Matching a target change in volume per atom within a set of point defects in crystals that contain sulfur

Which of 14 point defects in crystals that contain sulfur has a change in volume per atom of 1.40 %, within 0.20 %? We calculate the change in volume per atom with r2SCAN+D3(BJ) in VASP 6.6.1, one candidate after another.

The following table shows the distance to the site's neighbours of each candidate, taken from earlier calculations.

```
candidate    crystal structure                      defect  mean distance to neighbours (Å)
SnS2                 CdI2 type  Bi-doped, cell of 27 atoms                           2.7024
Zn5SeS4                    R3m                       25% P                           2.3581
W3MoS8                   P-6m2                    16.7% Ta                           2.4373
WS2                   P6_3/mmc  Li-doped, cell of 24 atoms                           2.4522
HfSeS                     P3m1   P-doped, cell of 27 atoms                           2.5328
NbMo3Se4S4                  Pm                    12.5% Sb                           2.8577
W3MoSeS7                  P3m1                    14.3% Sb                           2.8765
WMoTe2SeS                   Cm  Sn-doped, cell of 24 atoms                           2.7893
W2Te2SeS                  P3m1   P-doped, cell of 24 atoms                           2.4367
W4Se3S5                     Cm                      25% Sb                           2.6475
HfNbS4                   P-3m1                       25% N                           2.0660
W2SeS3                    Pmm2  Cr-doped, cell of 24 atoms                           2.3401
Hf2Sn2Se5S3                 Pm  Bi-doped, cell of 24 atoms                           3.0868
ZrSnSeS3                  P3m1   N-doped, cell of 24 atoms                           2.2093
```

Among point defects in crystals that contain sulfur, a larger distance to the site's neighbours mostly goes with a larger change in volume per atom, according to earlier results. The search uses this to pick the next candidate. Our first calculation, for Li-doped WS2, gives a change in volume per atom of 0.85 %. The value falls short of the target, so we move to P-doped HfSeS, whose distance to the site's neighbours of 2.5328 Å is larger. It gives −1.43 %. The result for P-doped HfSeS moves away from the target, against the rule of thumb, so the distance to the site's neighbours does not decide the matter on its own. Since the result is too low, the next candidate has a larger distance to the site's neighbours. We choose Bi-doped SnS2 (2.7024 Å) and obtain 1.43 %. This crystal is the one the search looks for, so it ends here.